Using PET-OMat-S in UPET, candidates from 10 crystals of space group Ama2 are calculated one after the other until one has a shear modulus within 2.0 GPa of 29.0 GPa. Previous calculations give these volumes per atom for the candidates.

| candidate | volume per atom (Å³) |
|---|---|
| NbCr2Ga | 14.046 |
| CuAgHgGeSe4 | 26.010 |
| Al2GaBN4 | 9.587 |
| MgGePb2N4 | 15.838 |
| CuAgHgGeTe4 | 31.580 |
| NbV2Zn | 14.965 |
| BeCu2SnSe4 | 22.211 |
| Zn2GeSnAs4 | 25.058 |
| CuAgHgGeS4 | 22.435 |
| CdCu2SiS4 | 20.540 |

For crystals of space group Ama2, past results show a larger volume per atom usually together with a lower shear modulus. Candidates are picked accordingly. First candidate: NbV2Zn, with a shear modulus of 35.9 GPa. Above target, so the next pick is MgGePb2N4, whose volume per atom, 15.838 Å³, is larger. Result: 28.9 GPa. Found it. This crystal meets the tolerance after two runs.